We look for the biaxial strain in the (0001) plane at which the minimum direct gap of Al3InN4 (P6_3mc) equals 2.52 eV, allowing a tolerance of 0.02 eV. The answer comes from calculations with PBEsol in Quantum ESPRESSO 7.5. Calculations are available only at the following settings: 0, +1, +2 and +3 %.

A first calculation at 0 % yields 2.58 eV. The search began at one boundary of the settings, where the value proved too high. Moving to the only side left, it tries +2 % and finds 2.38 eV. Drawing a straight line through the last two points gives about +0.6 % for the target. The nearest setting we can use is +1 %. It gives 2.52 eV. This is close enough to 2.52 eV to stop, after three runs in total.